One at a time, candidates from 15 crystals that contain lanthanum are calculated with PBEsol in VASP 6.6.1, until one shows a density of states near the Fermi level of 0.804 states/eV per atom within 0.060 states/eV per atom. Earlier calculations give the mean nearest-neighbour distance of each candidate, as listed below.

| candidate | mean nearest-neighbour distance (Å) |
|---|---|
| LaY (WC type) | 3.569 |
| La2YTiO6 (P3m1) | 2.229 |
| LaPdSb2 (P4/nmm) | 2.960 |
| LaNbC2 (P4/mmm) | 2.430 |
| La2MgTl (Heusler) | 3.383 |
| La2CoSiO6 (P4/mmm) | 1.968 |
| LaReBiSb (I4/mmm) | 2.979 |
| La2VMoN4 (P-6m2) | 2.211 |
| LaZn2Ni (Cmmm) | 2.606 |
| LaPdSn (half-Heusler) | 2.933 |
| LaMnCu2 (P4/mmm) | 2.686 |
| La2NiSi3 (P-6m2) | 2.603 |
| LaNiPS (P4/nmm) | 2.564 |
| La2TiFeO6 (P4/mmm) | 2.061 |
| LaZnPt2 (P4/mmm) | 2.802 |

For crystals that contain lanthanum, earlier results suggest that the density of states near the Fermi level is mostly higher where the mean nearest-neighbour distance is larger. The choice of candidates follows this trend. The calculation for LaZn2Ni, the first candidate, gives 0.657 states/eV per atom. The result is below the target. The next candidate, LaZnPt2, has a larger mean nearest-neighbour distance of 2.802 Å and gives 0.413 states/eV per atom. Contrary to the rule of thumb, LaZnPt2 took the value further from the target. The mean nearest-neighbour distance is evidently not the only factor, and the search goes on. To bring the value up, a crystal with a larger mean nearest-neighbour distance is chosen: LaReBiSb, at 2.979 Å. It gives 0.768 states/eV per atom. With this result the target is met, and the search among the crystals is complete.